Tuning the density of IrRu3 (Imm2) by biaxial strain in the (100) plane

For IrRu3 (Imm2), which biaxial strain in the (100) plane gives a density of 14.52 g/cm³ within 0.02 g/cm³? Calculations with CHGNet 0.3.0 in the chgnet package decide. Given: calculations can be carried out at -1.6, -0.8, 0, +0.8 and +1.6 % and at no intermediate or further setting.

Run 1 (0 %): 14.60 g/cm³. It is known that stretching a crystal usually lowers its density. With the value too high, the search moves to +0.8 %, which gives 14.52 g/cm³. The result lies within the tolerance around the target 14.52 g/cm³. The search stops after two runs.